The task: find the biaxial strain in the (001) plane at which LiZnP (half-Heusler) has a volume per atom of 15.52 Å³, within 0.05 Å³. We calculate with PBE in Quantum ESPRESSO 7.5. Runs are available at -2, -1, 0, +1 and +2 % and at no other setting, so the answer must be one of these.

A first calculation at 0 % gives 15.78 Å³. So far the result is too high. We know that stretching a crystal usually gives it more volume. This points us to −1 %, and the run there gives 15.52 Å³. The result matches 15.52 Å³ within the tolerance, which ends the search.